We now use VASP and PBEsol to find out at what strain along [010] under uniaxial stress the volume per atom of Al2GaInP4 (Pm) comes to 21.40 Å³, allowing a tolerance of 0.02 Å³. We are limited to a fixed set of settings here, namely -1.5, -0.75, 0, +0.75 and +1.5 %, so no other values can be chosen.

Starting at 0 %, we obtain 21.48 Å³. So far the value is too high. Since stretching a crystal usually gives it more volume, the next setting to try is -1.5 %, which gives 21.32 Å³. The last two runs define a straight line, which crosses the target near -0.75 %. The closest setting on offer is -0.75 %. It gives 21.40 Å³. That falls within the tolerance, and the search is complete.